At which strain along [010] under uniaxial stress does the volume per atom of MgMnF4 (Cmmm) come to 12.54 Å³, within 0.01 Å³? We answer this with PBE runs in VASP 6.6.1. We can run the calculations only at 0, +1, +2 and +3 %.

We begin with 0 %, which yields 12.45 Å³. We know that stretching a crystal usually gives it more volume. With the value too low, the next setting is +2 %, and it returns 12.62 Å³. From the last two runs a straight line gives roughly +1.1 %. We take +1 % as the nearest setting. Result: 12.54 Å³. That lies close enough to 12.54 Å³, and the search ends after three runs.

All runs so far appear here in order:

\begin{tabular}{lr}
\hline
strain (\%) & volume per atom (Å³) \\
\hline
0 & 12.45 \\
2 & 12.62 \\
1 & 12.54 \\
\hline
\end{tabular}